**Search over strain along [100] under uniaxial stress for a chosen uniaxial stress of MnCuO2 (P-1)**

Calculations with PET-OMat-S in UPET 0.3.1 are used to find the strain along [100] under uniaxial stress at which MnCuO2 (P-1) has a uniaxial stress of -1.8 GPa, within 0.2 GPa. The workflow accepts -1, -0.5, +0.5 and +1 % as settings and no others.

At -0.5 %, the first run yields -0.9 GPa. It is known that more stretching needs more tensile stress. As the value so far is too high, -1 % is the appropriate next setting. It yields -1.9 GPa. The result matches the target -1.8 GPa within the tolerance, so no further runs are needed. Between the runs, interpolation gives about -0.950 % for exactly -1.8 GPa.